Screening point defects in crystals that contain selenium for change in volume per atom

Calculations with PBE+D3(BJ) in the unnamed code, carried out for one candidate at a time, are used to find which of 11 point defects in crystals that contain selenium has a change in volume per atom of -0.41 % within 0.09 %.

Values of distance to the site's neighbours for the candidates, obtained in earlier calculations, are collected in the table below.

\begin{tabular}{lrrr}
\hline
candidate & crystal structure & defect & mean distance to neighbours (Å) \\
\hline
Sb2Te2Se & R-3m & 7.14\% Ti & 2.7353 \\
Pt5Se8S2 & P-3m1 & 3.12\% Sb & 2.6392 \\
TaPt3Se6S2 & Pm & N-doped, cell of 36 atoms & 2.0800 \\
ZrHf2Te3Se3 & P3m1 & Ti-doped, cell of 36 atoms & 2.6971 \\
Hf2Se3S & P3m1 & Br-doped, cell of 24 atoms & 2.7866 \\
W4SeS7 & P3m1 & P-doped, cell of 48 atoms & 2.4105 \\
GeSeS & P-3m1 & 4.17\% In & 2.6857 \\
ZrTi2Se5S & P3m1 & 20\% Bi & 3.0265 \\
NbSnSeS3 & P3m1 & W-doped, cell of 24 atoms & 2.4908 \\
ScSbTeSe2 & R3m & As-doped, cell of 35 atoms & 2.6336 \\
Ga3InTeSe3 & P3m1 & Br-doped, cell of 32 atoms & 2.7400 \\
\hline
\end{tabular}

For point defects in crystals that contain selenium, previous results show a larger change in volume per atom in most cases where the distance to the site's neighbours is larger. This relation directs the search.

Ti-doped ZrHf2Te3Se3 is taken first and gives -1.18 %. This is too low, so a crystal with a larger distance to the site's neighbours is taken next: Br-doped Hf2Se3S, whose distance to the site's neighbours is 2.7866 Å. It gives 0.89 %. By a linear estimate, the target corresponds to a distance to the site's neighbours of about 2.7304 Å. Sb2Te2Se with 7.14% Ti, whose distance to the site's neighbours of 2.7353 Å is nearest among the remaining candidates, yields -0.37 %. This crystal is therefore the one sought, and the search ends.